Our question is which of 11 crystals of four elements has a Debye temperature equal to 265.3 K, within a tolerance of 10.0 K. We answer it by calculating one candidate at a time, with PET-MAD-S 1.6 in UPET. The following table gives the mean nearest-neighbour distance for every candidate. These values were obtained in earlier calculations.

| candidate | structure | mean nearest-neighbour distance (Å) |
|---|---|---|
| CaCdBiF | P4/nmm | 2.698 |
| Ga2In4Sb3As3 | C2 | 2.586 |
| NbMoSiC | R3m | 2.272 |
| Ag2SbPS6 | Cm | 2.234 |
| ZrHfGeN | R3m | 2.393 |
| CdSnAsP | I2_12_12_1 | 2.571 |
| Ga5AsP3N | Cm | 2.214 |
| SiGePb2O8 | C2/m | 1.877 |
| MgSnAsP | R3m | 2.552 |
| TiNbCN | I-4m2 | 2.159 |
| ZnGeCS | Pmm2 | 2.062 |

For crystals of four elements, earlier results suggest a simple rule: where the mean nearest-neighbour distance is larger, the Debye temperature is mostly lower. We let this rule guide the search.

A first calculation is made for CaCdBiF. The result is 200.8 K. Since the value is too low, the next candidate should have a smaller mean nearest-neighbour distance. We take Ga2In4Sb3As3 (2.586 Å) and find 232.7 K. From a straight line through the last two results we estimate a mean nearest-neighbour distance of about 2.472 Å. The best match among the remaining crystals is ZrHfGeN (2.393 Å), for which we find 399.6 K. A straight line through the last two results places the target at a mean nearest-neighbour distance of about 2.548 Å. Of the remaining candidates, MgSnAsP comes nearest, with 2.552 Å, and it gives 260.4 K. This is the crystal we were looking for, and the search ends here after four runs.